# The biaxial strain in the (001) plane at which BaSrHf2O6 (P4/mmm) attains a prescribed mean nearest-neighbour distance

This section seeks the biaxial strain in the (001) plane for which BaSrHf2O6 (P4/mmm) attains a mean nearest-neighbour distance of 2.275 Å, allowing a deviation of 0.002 Å. The mean nearest-neighbour distance is calculated with PBE using GPAW 26.7.0. Runs were possible at -2, -1, 0, +1 and +2 % only, and the discussion below is confined to these settings.

The search begins at -1 %, where the result is 2.248 Å. At 0 %, the calculation gives 2.257 Å. This setting was selected because the preceding value was too low and because stretching a crystal usually moves its atoms apart. From the last two runs, a linear estimate gives about +2.0 %. Of the available settings, +2 % lies closest, and it yields 2.274 Å. As this value is within the tolerance of the target, the search is concluded, having required three runs in total.